Search among crystals of space group R-3 for a given volume per atom

Sought among 11 crystals of space group R-3: a volume per atom of 24.8 Å³, within 0.6 Å³. Candidates are calculated one at a time with PBEsol in VASP 6.6.1. Known mean atomic mass of each candidate:

```
candidate  mean atomic mass (u)
AlGaF6                     26.3
MgGeH6                     12.9
AgAsS2                     61.7
La2InFeO6                  54.4
Ga3InO6                    42.0
Li2MoGeO6                  27.8
Rh3Se8                     85.5
LiBiCl6                    53.6
Y2PtSnO6                   58.8
LaScB2Se6                  67.9
La2TiZnO6                  48.7
```

In earlier results for crystals of space group R-3, mean atomic masses and volumes per atom mostly rise together: a higher mean atomic mass usually means a larger volume per atom. This guides the choice.

Candidate 1 is MgGeH6, with a volume per atom of 8.7 Å³. Below the target, so a higher mean atomic mass is tried next. LaScB2Se6, at 67.9 u, gives 24.8 Å³. Close enough to 24.8 Å³, so this is the crystal sought.